Crystals that contain bromine: search for a given minimum direct gap

Among 11 crystals that contain bromine, we looked for a minimum direct gap of 4.02 eV to within 0.20 eV, calculating one candidate at a time with G0W0@PBE in ABINIT. Structure relaxation had been done in advance, with PBEsol. The candidates and their already known mean atomic masses were as follows.

```
candidate    structure  mean atomic mass (u)
LiBr          wurtzite                 43.42
LiBr       zinc blende                 43.42
YTlBr4            Cmmm                102.15
KBrO3              R3m                 33.40
InBr              Cmcm                 97.36
Li3BrO           Pm-3m                 23.34
TlBiBr4           Cmmm                122.16
RbInBrCl          P4mm                 78.91
RbBr         CsCl type                 82.69
CsInBrCl          P4mm                 90.77
Cs3BrCl2         P-6m2                 91.59
```

Among crystals that contain bromine, a higher mean atomic mass had mostly gone with a smaller minimum direct gap in earlier results, and we chose candidates accordingly.

1. The first candidate was TlBiBr4, and its minimum direct gap came out as 2.25 eV.
2. This was too low, so a crystal with a lower mean atomic mass came next: Cs3BrCl2, whose mean atomic mass is 91.59 u. It gave 6.90 eV.
3. From a linear estimate through the last two results, the target lay near a mean atomic mass of 110.52 u. Of the candidates left, YTlBr4 came closest with 102.15 u. It gave 4.73 eV.

No crystal was found. The rule used for the search, together with the results up to that point, placed the required mean atomic mass between 102.15 u and 122.16 u. None of the remaining candidates had a value there. Of the crystals computed, YTlBr4 came closest, with 4.73 eV.